We search 8 crystals of 5 elements for a density of states near the Fermi level of 0.351 states/eV per atom, with a tolerance of 0.009 states/eV per atom. Candidates are calculated one by one using LDA in GPAW 26.7.0.

The mean atomic mass needs no new calculation. Its values for all candidates are:

| candidate | mean atomic mass (u) |
|---|---|
| Ti2MnAl2FePt2 (P-4m2) | 81 |
| LaScTiAlO6 (R3) | 35 |
| TaNbCr2Al2C2 (P3m1) | 57 |
| Ti2MnAl2FePd2 (P-4m2) | 59 |
| HfNbCr2Al2C2 (P3m1) | 57 |
| Hf2TaNbCN3 (P4mm) | 86 |
| NbCr2Al2MoC2 (P3m1) | 46 |
| TaNbW2CN3 (P4mm) | 87 |

Within crystals of 5 elements, earlier results show that the density of states near the Fermi level is mostly lower when the mean atomic mass is higher. Candidates are chosen with this in mind. For HfNbCr2Al2C2, the first candidate, the calculation gives 0.505 states/eV per atom. We need a lower value and therefore a higher mean atomic mass. The next candidate, Hf2TaNbCN3 (86 u), yields 0.348 states/eV per atom. This crystal is the one that was looked for, and the search ends.